This record follows a search through 9 films that contain silicon for a minimum direct gap of 4.1 eV, within 0.1 eV. Each candidate is calculated in turn with PBE, using the unnamed code. We already have the mean nearest-neighbour distance of every candidate from earlier calculations. These values are:

\begin{tabular}{lrrr}
\hline
candidate & crystal structure & film & mean nearest-neighbour distance (Å) \\
\hline
HfSiO4(110) & I4\_1/amd & 4.7 Å & 1.74 \\
Si3GeSn2C4(11-20) & P3m1 & 3.4 Å & 1.93 \\
Lu2Si3N4O3(100) & P-42\_1m & 11.4 Å & 1.75 \\
Mg2ZnSi3N6(010) & Cm & 13.8 Å & 1.78 \\
TiSiC2(11-20) & P3m1 & 6.4 Å & 1.89 \\
SiO2(110) & rutile & 6.0 Å & 1.71 \\
Si3Ge4SnPbC(010) & Cm & 3.9 Å & 2.24 \\
Si2SnO6(001) & – & 8 Å, Sn at the surface & 1.81 \\
Mg2TiSiO6(0001) & – & 9 Å, Si at the surface & 1.80 \\
\hline
\end{tabular}

In earlier results for films that contain silicon, the minimum direct gap was mostly smaller when the mean nearest-neighbour distance was larger. The next candidate is chosen with this in mind. The first candidate is Mg2TiSiO6(0001), whose minimum direct gap comes out at 3.4 eV. Since the value falls short of the target, SiO2(110) was taken next because of its smaller mean nearest-neighbour distance of 1.71 Å. The result is 4.1 eV. This is the crystal we were looking for, and the search ends here.